For B2SbAs (P-4m2), the share of Sb replaced by Bi is sought at which the volume per atom equals 17.2 Å³ to within 0.1 Å³. The volume per atom is calculated with PBE using VASP. It should be recorded that runs were possible at 0, 25, 50, 75 and 100 % and at no other settings.

The first run, at 50 %, gave 16.6 Å³. As the value is too low and the direction is not yet known, a second point was calculated at 0 %. The result was 16.1 Å³.

The result moved away from the target, so the setting was changed in the opposite direction, to 100 %. It gave 17.2 Å³. The result agrees with the target of 17.2 Å³ within the tolerance, so no further runs are needed. The search took three runs.